The maximum zone-centre phonon frequency without LO shift across crystals of four elements: looking for a given value

There are 9 crystals of four elements to choose from. The target is a maximum zone-centre phonon frequency without LO shift of 236.5 cm⁻¹, with a tolerance of 30.0 cm⁻¹. The candidates are calculated one after another with PET-OMat-S+D3(BJ) in UPET.

We begin with known values. The following table gives the mean nearest-neighbour distance of each candidate from earlier calculations.

```
candidate	structure	mean nearest-neighbour distance (Å)
YAgTeSe	R3m	2.892
In4SeC2S	I-4	2.304
YScAl2N4	P4mm	1.991
GaIn5Te3Se3	Cm	2.654
Al2GaSbAs2	P3m1	2.489
In3Sb3Te8Se	Cm	2.934
Ta2NbSbO10	Pmm2	1.945
GaBPN	P-6m2	1.846
BaNb2P2O11	R-3m	1.742
```

The choice of candidate follows earlier results. For crystals of four elements, the maximum zone-centre phonon frequency without LO shift mostly falls as the mean nearest-neighbour distance rises.

For the first run, I chose In3Sb3Te8Se. Its calculated maximum zone-centre phonon frequency without LO shift is 164.4 cm⁻¹.

Since the value is too low, the search moves to a smaller mean nearest-neighbour distance. The next candidate is GaIn5Te3Se3, with 2.654 Å. It gives 238.9 cm⁻¹.

This crystal meets the target. No further candidates need to be checked.